Biaxial strain in the (0001) plane required for a given mean nearest-neighbour distance in MoSi2C3 (P3m1)

The search determines the biaxial strain in the (0001) plane at which the mean nearest-neighbour distance of MoSi2C3 (P3m1) reaches 1.9132 Å to within 0.0010 Å, using PBEsol calculations in VASP 6.6.1. Results are available solely for 0, +0.5, +1 and +1.5 %.

Run one, at 0 %, gives 1.9109 Å. The value so far is too low. Since stretching a crystal usually moves its atoms apart, the next run uses +1 %, which gives 1.9212 Å. The runs at 0 % and +1 % enclose the target, and +0.5 %, lying between them, gives 1.9161 Å. Between the neighbouring settings 0 % and +0.5 %, the result passes 1.9132 Å, but neither setting comes within the tolerance. 0 % comes closest, with 1.9109 Å. A linear estimate puts the target at about +0.22 %.